Target: a work function of 3.79 eV within 0.03 eV for TaWN2 (P3m1). Variable: thickness of a film with (11-20) faces. Calculations: LDA, VASP. Given: calculations can be carried out at 4.5, 6, 7.5 and 9 Å and at no intermediate or further setting.

First result, at 6 Å, is 4.17 eV.

The value is too high. One run does not give the direction, so a second run follows at 7.5 Å: 4.18 eV.

Since the last step went the wrong way, the next run is on the other side, at 4.5 Å. Result: 3.80 eV.

This is within the tolerance, and the search ends.